Finding the pressure that gives MoP (WC type) a chosen Fermi velocity

At which pressure does the Fermi velocity of MoP (WC type) reach 6.312 ×10⁵ m/s, to within 0.040 ×10⁵ m/s? We answer this with PBE calculations in ABINIT. The set of possible settings is limited to 0, 2.5, 5 and 10 GPa.

Starting at 2.5 GPa, we get 6.108 ×10⁵ m/s. This is too low, and one run does not tell us which way to go. A second run at 5 GPa gives 6.220 ×10⁵ m/s.

The step helped but did not go far enough. At 10 GPa, further along, the result is 6.432 ×10⁵ m/s. The target of 6.312 ×10⁵ m/s lies between the results for 5 GPa and 10 GPa, which are neighbours among the available settings. Neither is within the tolerance, so the search ends without a match. 5 GPa comes closest, at 6.220 ×10⁵ m/s, and linear interpolation puts the target near 7.2 GPa.